**Finding the pressure that gives Al2CoNi (P2_1) a chosen volume per atom**

My aim was to find the pressure for which the volume per atom of Al2CoNi (P2_1) comes to 11.964 Å³ with an accuracy of 0.030 Å³. I did this with MEAM in LAMMPS. I could only run the calculations at 0, 3, 6 and 9 GPa.

At 3 GPa, where I began, the value came out as 12.207 Å³.

Because pressure lowers the volume per atom, and my value was too high, I tried 6 GPa next and obtained 11.983 Å³. That is close enough to the target of 11.964 Å³, and the search ended after two runs.